## Finding the strain along [010] under uniaxial stress that gives NaNbO3 (Amm2) a set volume per atom

The task: find the strain along [010] under uniaxial stress that gives NaNbO3 (Amm2) a volume per atom of 12.93 Å³, within 0.01 Å³. We calculate with PET-OMat-S in UPET 0.3.1. The runs exist for -3, -2, -1 and 0 %, and for no other settings.

Run one uses −2 % and yields 12.98 Å³. Our current result is too high. Because stretching a crystal usually gives it more volume, we choose −3 % next. That run gives 12.93 Å³. This is close enough. We end the search here.